Tuning the work function of WP2 (C2/m) by thickness of a film with (100) faces

For WP2 (C2/m), we need the thickness of a film with (100) faces at which its work function comes to 4.692 eV within 0.004 eV. We find it with PBEsol runs in VASP. We can run at 3.7, 7.4, 11.1 and 14.8 Å only.

First, at 14.8 Å: 4.661 eV.

Starting from an extreme setting left just one direction open once the first value proved too low. Next in line is 7.4 Å, which yields 4.737 eV.

Next comes 11.1 Å, between 7.4 Å and 14.8 Å, where the target lies. It gives 4.694 eV.

Since this falls within the tolerance, no further run is needed.

All runs, in the sequence in which they were carried out, are collected here.

| thickness (Å) | work function (eV) |
|---|---|
| 14.8 | 4.661 |
| 7.4 | 4.737 |
| 11.1 | 4.694 |